At which share of Se replaced by S does PbSe (rock salt) reach a Debye temperature of 175.5 K, within 1.0 K? We settle this with PET-OMAD-S calculations done in UPET. The setup allows runs at 0, 25, 50, 75 and 100 % only, and nothing in between.

Our first calculation was done at 75 %. It gives 197.3 K. Too high, and with one run we do not know in which direction to change the setting. The second run, at 100 %, gives 203.5 K. That moved away from the target, so we turned around and ran 50 %, which gives 189.6 K. The change went the right way but fell short. Moving on to 0 % gives 175.4 K. This lies close enough to the target value of 175.5 K, so no further runs are needed.